The goal is a volume per atom of 16.51 Å³ for TiMoGe2 (P-6m2), with a tolerance of 0.02 Å³, and the setting we vary is the biaxial strain in the (0001) plane. Each run is an optB88-vdW calculation in CP2K. Runs exist for 0, +0.8, +1.6 and +2.4 %. Those are the only settings we can pick from.

Starting at +2.4 %, the result is 16.82 Å³. The value so far is too high. We know that stretching a crystal usually gives it more volume, so the next setting should lie on the side that corrects this. That points to +0.8 %, which gives 16.61 Å³. Using a straight line through the two latest runs, we'd expect the target at about +0.04 %. We run the nearest setting, 0 %, and get 16.50 Å³. This result is within the tolerance, which ends the search.